Which of 14 crystals of space group R3m that contain arsenic has a Debye temperature of 310.16 K, within 9.00 K? We calculate the Debye temperature one candidate at a time with PET-MAD-S 1.6 in UPET 0.3.1.

We start from the mean nearest-neighbour distance of each candidate, known from earlier calculations:

```
candidate	mean nearest-neighbour distance (Å)
NaAsTeSe	2.85
GaIn6As5N2	2.40
AlInB2As4	2.22
K3Li3AsP	2.79
Al4Sb3As	2.59
B4As2PN	1.86
Al3Ga4As7	2.46
NaAsNF	2.09
In4As2PN	2.44
Ga4InAsP4	2.39
AlGa4As2P3	2.38
Al3In2AsP4	2.41
GaIn6Sb2As5	2.63
Al5As3P2	2.41
```

Earlier results for crystals of space group R3m that contain arsenic show that those with a larger mean nearest-neighbour distance mostly have a lower Debye temperature. We use this to guide the choice.

We start with GaIn6As5N2. Its Debye temperature comes out as 260.98 K. Because the result is too low, AlGa4As2P3 is calculated next. Its mean nearest-neighbour distance of 2.38 Å is smaller, and it yields 386.28 K. That result is too high, so a crystal with a larger mean nearest-neighbour distance comes next: Ga4InAsP4, whose mean nearest-neighbour distance is 2.39 Å. It gives 363.34 K. The search comes up empty this time. Every result so far, together with the rule we followed, points to a mean nearest-neighbour distance between 2.39 Å and 2.40 Å for the wanted crystal. Yet no untried candidate has a value in that window. GaIn6As5N2 came closest, with 260.98 K.